We look for the strain along [0001] under uniaxial stress that brings the density of Ti7CN6 (R-3m) to 5.35 g/cm³ (tolerance 0.01 g/cm³), calculating with PBE in VASP 6.6.1. Settings available for runs: -2.4, -1.2, 0, +1.2 and +2.4 %. Intermediate values are not covered.

At 0 %, the calculation gives 5.29 g/cm³. So far the result is too low. It is known that stretching a crystal usually lowers its density, so -1.2 % is the next setting to try. It gives 5.32 g/cm³. A linear estimate from the last two points puts the target near -2.4 %. We run at -2.4 %, the closest setting, and get 5.35 g/cm³. This is within the tolerance, so the search ends.